**Finding the biaxial strain in the (0001) plane that gives AlInO3 (R3m) a chosen density**

At which biaxial strain in the (0001) plane does the density of AlInO3 (R3m) come to 5.467 g/cm³, within 0.020 g/cm³? Calculations with PW91 in SIESTA 5.4.2 answer this. Runs are available only at the following settings: -2.4, -1.2, 0, +1.2 and +2.4 %.

The first run, at 0 %, gives 5.539 g/cm³. So far the result is too high. It is known that stretching a crystal usually lowers its density, which points the search toward +1.2 %. That run gives 5.459 g/cm³.

That falls within the tolerance, which completes the search in two runs. To hit 5.467 g/cm³ exactly, interpolation between the runs gives a setting of about +1.08 %.